This search seeks the biaxial strain in the (10-10) plane for which the volume per atom of TiTaNbC3 (P3m1) equals 11.3 Å³ within 0.1 Å³. All runs are MACE-MPA-0 calculations in MACE. Only the settings 0, +0.75, +1.5 and +2.25 % are available for calculation.

Run 1 is at 0 % and gives 10.9 Å³. The last result was too low. The relevant physical fact is that stretching a crystal usually gives it more volume. Accordingly, +1.5 % was chosen next. This run gave 11.1 Å³. The last step moved toward the target without reaching it. Going further, the run at +2.25 % gives 11.3 Å³. This run at +2.25 % gives 11.3 Å³, which meets the target of 11.3 Å³. The search took three runs.